Using PET-OMAD-S in UPET, we calculate the minimum optical phonon frequency of 9 crystals of space group Cm one at a time until one reaches 98.54 cm⁻¹, within 4.00 cm⁻¹. For each candidate, the table below lists the volume per atom obtained in earlier calculations.

<table>
<tr><th>candidate</th><th>volume per atom (Å³)</th></tr>
<tr><td>CaMgC4</td><td>13.72</td></tr>
<tr><td>Ga6AsP5</td><td>20.51</td></tr>
<tr><td>GaB5As3N3</td><td>10.52</td></tr>
<tr><td>Zr2Hf3C2N3</td><td>11.90</td></tr>
<tr><td>InB5As3N3</td><td>12.13</td></tr>
<tr><td>Ga4SbAs2P3</td><td>22.71</td></tr>
<tr><td>In8AsP7</td><td>25.85</td></tr>
<tr><td>GaB4P5</td><td>12.93</td></tr>
<tr><td>AlB5As3N3</td><td>10.40</td></tr>
</table>

Earlier results give a useful pointer here: among crystals of space group Cm, those with a larger volume per atom tend, in most cases, to have a lower minimum optical phonon frequency.

We begin with GaB5As3N3, for which the calculation gives 145.73 cm⁻¹.

As the value is too high, the next candidate should have a larger volume per atom. For CaMgC4, with 13.72 Å³, the calculation gives 97.96 cm⁻¹.

Since this result falls within the tolerance, this is the crystal that was sought, found after two runs.